The aim is to find, among 9 crystals of space group Pnma that contain silicon, one with a volume per atom of 17.2 Å³, within 0.1 Å³. We calculate the volume per atom for one candidate at a time with PET-OMat-S in UPET 0.3.1. The mean atomic mass is already known for every candidate and is listed below.

```
candidate	mean atomic mass (u)
ScCoSi	43.99
IrSi	110.15
CoSi	43.51
Ca2SiO4	24.61
HfSi	103.29
HfPtSi	133.89
CeSi	84.10
HfPdSi	104.33
RhSi	65.50
```

For crystals of space group Pnma that contain silicon, earlier results point to a rule: a higher mean atomic mass usually means a larger volume per atom. That guides the choice of candidates. The search begins with CoSi, at 11.7 Å³. Too low. We move to a higher mean atomic mass and try HfSi (103.29 u), which gives 17.2 Å³. This is the crystal the search was after, found after two runs.